Matching a target mean nearest-neighbour distance of Ni3PtSiGe3 (Pm) through adjustment of the shear strain between [100] and [010]

The question considered here is which shear strain between [100] and [010] brings the mean nearest-neighbour distance of Ni3PtSiGe3 (Pm) to 2.3802 Å, to within 0.0007 Å. It is answered by calculations in CP2K 2026.2 with PBE. Runs were possible at 0, +1.5, +3 and +4.5 % only, and the discussion below is confined to these settings.

As a starting point, the calculation at +1.5 % gives 2.3782 Å. The result is too low. Since one run alone does not indicate the direction in which to proceed, a further calculation follows at +4.5 %, which yields 2.3670 Å. The last step moved the value in the wrong direction. The next calculation is therefore made on the other side, at 0 %, and gives 2.3804 Å. The deviation from the target is within the tolerance. The search is accordingly complete after three runs. Interpolation between the calculated points indicates that exactly 2.3802 Å would correspond to a setting of about +0.14 %.